# Search among crystals that contain magnesium for a target mean nearest-neighbour distance

The search covers 13 crystals that contain magnesium. Mean nearest-neighbour distance is calculated successively with PBEsol in VASP 6.6.1 until a value within 0.03 Å of 2.09 Å is found.

Mean atomic mass is already known for each candidate:

| candidate | mean atomic mass (u) |
|---|---|
| MgRu (WC type) | 62.7 |
| Mg3Hg3SeS5 (P31m) | 76.2 |
| MgAl2O4 (spinel) | 20.3 |
| MgSnO3 (C2/m) | 38.2 |
| Mg2Zn2CdSe5 (R3m) | 68.7 |
| MgO (rock salt) | 20.2 |
| MgZnSnSe4 (I-4) | 74.9 |
| LaMgNi2S6 (Fm-3m) | 47.3 |
| MgAg2SnTe4 (I-42m) | 108.6 |
| Mg3CdTe3Se (Pmm2) | 80.9 |
| MgZnS2 (I-42d) | 38.5 |
| Mg2Ni3N (R-3m) | 39.8 |
| Mg5HgO6 (P4/mmm) | 34.8 |

In earlier results for crystals that contain magnesium, mean atomic mass and mean nearest-neighbour distance mostly rise together: a higher mean atomic mass means a larger mean nearest-neighbour distance. This informs which candidate is tried.

First calculated: MgZnS2, with a mean nearest-neighbour distance of 2.36 Å. The result exceeds the target. The next choice, MgAl2O4, has a lower mean atomic mass of 20.3 u and gives 1.93 Å. Since the value is below the target, Mg5HgO6 is chosen for its higher mean atomic mass (34.8 u). Result: 2.09 Å. This is the crystal being searched for, and the search ends.